At which biaxial strain in its plane does the ionisation energy of WMoS4 (single layer) reach 6.020 eV, within 0.010 eV? Calculations with HSE06@PBE in GPAW answer this. These calculations start from structures that had been relaxed with PBE, not with the method used for the values themselves. Calculations are available only at the following settings: 0, +1, +2 and +4 %.

At +4 %, the first calculation gives 5.768 eV.

Since the first run already sat at one end of the range of settings and its value was too low, the remaining candidates all lie on one side of it. Of these, +1 % comes next, and it gives 5.978 eV.

A straight line through the last two runs reaches the target at about +0.4 %. The nearest available setting is 0 %, which gives 6.019 eV.

The search therefore ends after three runs, since the result is within the tolerance.